The aim is to find, among 12 crystals that contain oxygen, one with a band gap of 3.85 eV, within 0.20 eV. We calculate the band gap for one candidate at a time with MS-PBEl in VASP. Earlier calculations have already provided the formation energy for all candidates. They are:

| candidate | formation energy (eV/atom) |
|---|---|
| CeSnO4 (P4/mmm) | -2.268 |
| LiYO2 (P6_3/mmc) | -2.860 |
| Zr3SnO8 (I-42m) | -2.919 |
| LaAuO3 (cubic perovskite) | -1.343 |
| TiGeO4 (I-4m2) | -2.282 |
| TiSnO4 (I-4m2) | -2.272 |
| SrMoTeO6 (P312) | -1.847 |
| Li3Al2GaO6 (Cm) | -2.248 |
| SnO2 (fluorite) | -1.347 |
| BaSc2SnO6 (P4/mmm) | -2.266 |
| BaAl2SnO6 (P4/mmm) | -2.176 |
| MgVO2 (C2/m) | -2.327 |

The choice is guided by earlier results for crystals that contain oxygen, where the band gap is mostly smaller when the formation energy is higher.

Starting with MgVO2, we get 1.18 eV. The result is below the target, so the next candidate should have a lower formation energy. Zr3SnO8, with -2.919 eV/atom, comes out at 3.97 eV. That fits, so the search stops with this crystal.